I am looking for a crystal among 10 crystals of space group Pc whose longitudinal speed of sound is 3.29 km/s, give or take 0.10 km/s. Each candidate is calculated separately with PET-MAD-S 1.6 in UPET. The candidates and their mean nearest-neighbour distances, taken from earlier calculations, are listed below.

```json
[
  {"candidate": "Cu3AsSe4", "mean nearest-neighbour distance (Å)": 2.3770},
  {"candidate": "HfWO4", "mean nearest-neighbour distance (Å)": 2.0328},
  {"candidate": "AlGaAsN", "mean nearest-neighbour distance (Å)": 2.0210},
  {"candidate": "Zn2GeSnN4", "mean nearest-neighbour distance (Å)": 1.9463},
  {"candidate": "ZnPdP4", "mean nearest-neighbour distance (Å)": 2.2508},
  {"candidate": "TaNbN2", "mean nearest-neighbour distance (Å)": 2.2063},
  {"candidate": "ZnCd2HgTe2Se2", "mean nearest-neighbour distance (Å)": 2.6121},
  {"candidate": "TaNbP2", "mean nearest-neighbour distance (Å)": 2.5335},
  {"candidate": "HfTiSe4", "mean nearest-neighbour distance (Å)": 2.5780},
  {"candidate": "AlGaCu2Te4", "mean nearest-neighbour distance (Å)": 2.5914}
]
```

Earlier results for crystals of space group Pc show that those with a larger mean nearest-neighbour distance mostly have a lower longitudinal speed of sound. This relation guides the choice among the candidates.

Starting with AlGaCu2Te4, I obtain a longitudinal speed of sound of 3.86 km/s. The value lies above the target, which points to a larger mean nearest-neighbour distance. The next candidate is ZnCd2HgTe2Se2, with 2.6121 Å, and it yields 3.28 km/s. The result meets the target value 3.29 km/s, so this is the crystal I was looking for.